For VB (rock salt), the share of V replaced by Nb is varied until the calculated volume per atom equals 9.9 Å³ within 0.1 Å³. All runs use PET-OMat-S in UPET. Calculations are available only at the settings 0, 33.3, 66.7 and 100 %.

The first run, at 100 %, gives 12.4 Å³.

First run: extreme setting, value too high. Only the settings on one side remain, so 33.3 % comes next. Result: 10.8 Å³.

Since the previous step was in the right direction but too short, the search goes further, to 0 %, where the result is 9.8 Å³.

This meets the target of 9.9 Å³ within the tolerance, and the search concludes after three runs.

For reference, the runs described above are given below in the order in which they were made.

```
share replaced (%)  volume per atom (Å³)
100                                 12.4
33.3                                10.8
0                                    9.8
```